Calculations with PBE+D3(BJ), run in the unnamed plane-wave code, are used here to find which of 10 point defects in crystals that contain hafnium has a change in volume per atom of 0.28 %, within a tolerance of 0.07 %, testing one candidate at a time.

Here is the distance to the site's neighbours for each candidate, as found in earlier calculations.

```
candidate    crystal structure                                                                defect  mean distance to neighbours (Å)
ZrHfSe2S2                 P3m1  As-doped, +2.4% biaxial strain in the (0001) plane, cell of 24 atoms                           2.6577
HfSeS                       Cm                                                              16.7% Sb                           2.8792
ZrHfTe2S2                 P3m1                                                                 25% I                           2.9424
ZrHf2Se5S                 P3m1                                            In-doped, cell of 63 atoms                           2.7617
HfTe2                CdI2 type    Bi-doped, −2% biaxial strain in the (0001) plane, cell of 27 atoms                           2.9894
HfS2                 CdI2 type                                            Ti-doped, cell of 27 atoms                           2.4509
ZrHfS4                   P-3m1                                            Nb-doped, cell of 54 atoms                           2.4836
Hf4SeS7                   P3m1                                            As-doped, cell of 36 atoms                           2.6423
Hf2Sn2Se3S5                 Cm                                             P-doped, cell of 24 atoms                           2.5607
HfSe2                CdI2 type                                            Br-doped, cell of 27 atoms                           2.8100
```

In earlier results for point defects in crystals that contain hafnium, the distance to the site's neighbours and the change in volume per atom have mostly risen together, so that a larger distance to the site's neighbours meant a larger change in volume per atom. The search follows this trend.

First in line is In-doped ZrHf2Se5S, with a result of -0.21 %. Too low, so we move to a larger distance to the site's neighbours. The choice is ZrHfTe2S2 with 25% I, whose distance to the site's neighbours is 2.9424 Å, and its result is 0.23 %. The target of 0.28 % has now been reached closely enough, and this crystal ends the search after two runs.